Among 10 crystals that contain niobium, one with a minimum direct gap of 4.004 eV, within 0.090 eV, is sought. Calculations use SCAN in GPAW, one candidate per run. The geometries used here come from an earlier relaxation with PBEsol.

Each candidate's mean atomic mass is available in advance, as listed:

```
candidate  structure  mean atomic mass (u)
NaLiNb2O6         R3                    31
LaNbO4         P-4m2                    49
KBaZrNbO6      F-43m                    46
TaNbN2          Imm2                    75
Rb2TaNbO6      Fm-3m                    54
NbAlO4          C2/m                    31
NbInO4          C2/m                    45
LiNbO3           R3c                    30
LuNbO4         P-4m2                    55
YNbO4          P-4m2                    41
```

The choice of candidate follows a trend seen in earlier results for crystals that contain niobium. There, a higher mean atomic mass mostly comes with a smaller minimum direct gap. First run: TaNbN2, giving 0.844 eV. The last value is too low. Moving to a lower mean atomic mass, the next candidate is NaLiNb2O6, with 31 u. It gives 3.693 eV. The result is below the target, so the next candidate has a lower mean atomic mass: LiNbO3, at 30 u. It gives 4.049 eV. This crystal meets the target of 4.004 eV within tolerance. The search ends after three runs.